### Determination of the uniaxial strain along z at which InP (zinc blende) reaches a target volume per atom

This search determines the uniaxial strain along z that brings the volume per atom of InP (zinc blende) to 26.20 Å³, within 0.03 Å³. Calculations use r2SCAN and are performed in the unnamed plane-wave code. Runs are available only at the following settings: 0, +0.5, +1, +1.5, +2, +2.5 and +3 %.

First run: setting 0 %, result 25.76 Å³.

Because stretching a crystal usually gives it more volume, and the value obtained so far is too low, the search moves to +1 %. This run gives 26.02 Å³.

A straight line through the two most recent results crosses the target at approximately +1.69 %. Calculated at +1.5 %: 26.15 Å³.

The last step went in the right direction but not far enough. The next run is at +2 %, further on, and gives 26.28 Å³.

No available setting meets the tolerance. The target of 26.20 Å³ falls between the results for +1.5 % and +2 %, which are adjacent settings. Closest result: 26.15 Å³, with +1.5 %. A straight line between the two results gives the target at approximately +1.69 %.